This section seeks, among 9 crystals of three elements, a crystal whose shear modulus equals 10 GPa to within 1 GPa, with each candidate calculated in turn using CHGNet 0.3.0+D3(BJ) as implemented in the chgnet package. The table below gives the volume per atom of the candidates, taken from earlier calculations.

```json
[
  {"candidate": "BiIO (P4/nmm)", "volume per atom (Å³)": 24.6},
  {"candidate": "Hg2SeS (R3m)", "volume per atom (Å³)": 27.5},
  {"candidate": "Cd4Te3S (P-43m)", "volume per atom (Å³)": 32.1},
  {"candidate": "HfWO5 (Cc)", "volume per atom (Å³)": 12.5},
  {"candidate": "BiBrO (P4/nmm)", "volume per atom (Å³)": 20.7},
  {"candidate": "Mg2SeS (R3m)", "volume per atom (Å³)": 24.0},
  {"candidate": "Cd4TeS3 (P-43m)", "volume per atom (Å³)": 27.5},
  {"candidate": "Zn2SeS (R3m)", "volume per atom (Å³)": 21.1},
  {"candidate": "Al2SeS (P-3m1)", "volume per atom (Å³)": 21.8}
]
```

Among crystals of three elements, a larger volume per atom has mostly gone together with a lower shear modulus in earlier results, which provides a guide for the search.

The search begins with BiBrO, whose shear modulus comes out as 14 GPa. With the value too high, the next choice is Al2SeS, which has a larger volume per atom of 21.8 Å³ and gives 17 GPa. With Al2SeS, the result moves away from the target rather than towards it, indicating that the volume per atom is not the whole story. The search continues with the remaining candidates. Because the value exceeds the target, BiIO is tried next, since its volume per atom of 24.6 Å³ is larger. It returns 11 GPa. The search therefore ends with this crystal, which matches the target of 10 GPa after three runs.